Screening crystals of space group R3m by effective electron mass

Which of 10 crystals of space group R3m has an effective electron mass of 0.30 mₑ, within 0.02 mₑ? I worked through them one at a time with PBE calculations in SIESTA. The structures were relaxed beforehand with PBEsol, not with the method used for these values.

The table below lists the minimum direct gap of every candidate, as known from earlier calculations.

```
candidate  minimum direct gap (eV)
Al6GaP7                      2.279
YSc2Ga2N5                    1.443
AlGa4Sb5                     0.303
AlGaSbP                      0.533
Mg3ScGaO6                    2.779
Ca3SbPO8                     3.160
Ca3AsPO8                     4.351
Ca3BiPO8                     1.473
GaAlSb2                      0.430
ZrHfSn2O6                    2.721
```

I chose the next candidate using a trend from earlier results: for crystals of space group R3m, a larger minimum direct gap mostly means a larger effective electron mass.

For Ca3AsPO8, my first candidate, the effective electron mass is 0.51 mₑ.

With the value too high, the next candidate is Mg3ScGaO6, with a smaller minimum direct gap (2.779 eV). It yields 0.48 mₑ.

Since the value is too high, the next choice is YSc2Ga2N5, whose minimum direct gap is smaller at 1.443 eV. The result is 0.41 mₑ.

This is too high, so a crystal with a smaller minimum direct gap is next: AlGaSbP, with 0.533 eV. It gives 0.30 mₑ.

This crystal is the one I was searching for.